Mean nearest-neighbour distance of Mo (bcc) as a function of share of Mo replaced by Fe

Goal: find the share of Mo replaced by Fe at which the mean nearest-neighbour distance of Mo (bcc) reaches 2.5617 Å, within 0.0200 Å. Calculations with EAM in LAMMPS are used to answer this. Available settings for the runs: 0, 25, 50, 75 and 100 %, and no others.

Run 1, at 0 %, comes out at 2.7281 Å. With the starting run at the edge of the range and its value too high, all remaining candidates lie on one side. Result for 25 %: 2.6708 Å. Drawing a straight line through the two latest results puts the target at about 73 %, so 75 % is used as the nearest available setting. Result: 2.5292 Å. Bracketed by 25 % and 75 %. Next is 50 %, which sits between them, with 2.6070 Å. No setting meets the tolerance. 50 % and 75 % are neighbours and bracket 2.5617 Å, yet both miss. The nearer one is 75 %, with 2.5292 Å. Linear interpolation puts the target at roughly 65 %.